### Target Debye temperature within crystals that contain aluminium

Task: among 9 crystals that contain aluminium, find one with a Debye temperature of 454 K to within 20 K. Candidates are calculated one after another with PBEsol in VASP 6.6.1. We already have the mean atomic mass for all candidates, listed here:

```
candidate   structure  mean atomic mass (u)
TiTaAl4          Amm2                  56.1
Sc2Al2InN5       C2/m                  32.9
YScAlN3          P3m1                  33.8
Al3InSb3As        R3m                  79.5
LiZrAlPd        F-43m                  57.9
Al2BAsP2        I-4m2                  33.6
AlCuPt2        P4/mmm                 120.2
AlAgTe2          P3m1                  97.5
Ti3AlCu2       P4/mmm                  49.6
```

Earlier work on crystals that contain aluminium suggests a rule of thumb: where the mean atomic mass is higher, the Debye temperature is mostly lower. We follow it here.

Sc2Al2InN5 goes first and gives 780 K.

The last result is above the target, so the search moves to a higher mean atomic mass. Al3InSb3As, with 79.5 u, gives 267 K.

From a straight line through the last two results, we'd want a mean atomic mass near 62.5 u. LiZrAlPd comes nearest (57.9 u) and gives 448 K.

That matches 454 K within the tolerance, so this is our crystal.